## A search over crystals of space group P-4m2 for a given minimum optical phonon frequency

Which of these 14 crystals of space group P-4m2 has a minimum optical phonon frequency of 118.7 cm⁻¹, within 4.0 cm⁻¹? To find out, I calculate the minimum optical phonon frequency for one candidate at a time with PET-OMat-S in UPET 0.3.1.

Earlier calculations give the bulk modulus for every candidate, as follows:

```
candidate	bulk modulus (GPa)
Mn3In2Co3	108.7
Mg3CdO4	107.6
Ta2AgSb3	119.2
AlFeNi3Pd3	152.5
ScAlGa2N4	162.3
GaAlP2	78.0
FeNi3CuPt3	187.8
CuInS2	65.2
FeNi3PtRu3	214.0
LiNd2AgBi4	49.0
La2AgAuSb4	60.2
TiSiC2	172.7
TiV3Mo8	194.0
HgZnTe2	37.0
```

Earlier results for crystals of space group P-4m2 show that those with a higher bulk modulus mostly have a higher minimum optical phonon frequency, so I used that to guide the choice. The first calculation, for HgZnTe2, gave 31.7 cm⁻¹. Too low, so the search moved to a higher bulk modulus. The next candidate, Ta2AgSb3 with 119.2 GPa, gave 76.9 cm⁻¹. A linear estimate from the last two results points to a bulk modulus of about 195.2 GPa. I took TiV3Mo8, the nearest of those left with 194.0 GPa, and got 110.4 cm⁻¹. Drawing a straight line through the last two results, the target should lie near a bulk modulus of 212.5 GPa. The closest remaining candidate is FeNi3PtRu3 (214.0 GPa), which gave 115.9 cm⁻¹. Since that is close enough to 118.7 cm⁻¹, this crystal is the one the search was meant to find, and the search ends after four runs.